To find a crystal among 16 crystals that contain hafnium with a volume per atom of 18.647 Å³ (within 0.300 Å³), candidates were calculated one after another at the PBE level using GPAW.

The table below gives the known mean atomic mass for all candidates.

```
candidate	structure	mean atomic mass (u)
Zr2HfGeO8	P-42m	46.8
HfTi2O6	P-3m1	41.1
ZrHfGe2O8	P2	45.2
Sr2HfTiO6	I4/m	49.8
HfTiC2	C2/m	62.6
SrCaHf2O6	P4/mmm	58.1
BaHfAl4	F-43m	70.6
HfTaGaCo3	P-6m2	101.0
Hf2Nb4B5	C2	71.2
BaCaHf2O6	Fm-3m	63.0
HfTiN	Cmmm	80.1
HfTiW2O8	Pmmm	60.2
HfMoC	Pnma	95.5
ZrHfMo2Si4	Pmm2	71.7
Hf2H4SeS	P4/mmm	59.0
HfP	NiAs type	104.7
```

In earlier results for crystals that contain hafnium, crystals with a higher mean atomic mass mostly had a larger volume per atom as well, which guides the selection here.

Calculated first, HfMoC has a volume per atom of 14.335 Å³. The value lies below the target, and the next candidate, HfP, has a higher mean atomic mass of 104.7 u. It yields 18.562 Å³. The search therefore ends with this crystal, which is the one that was sought.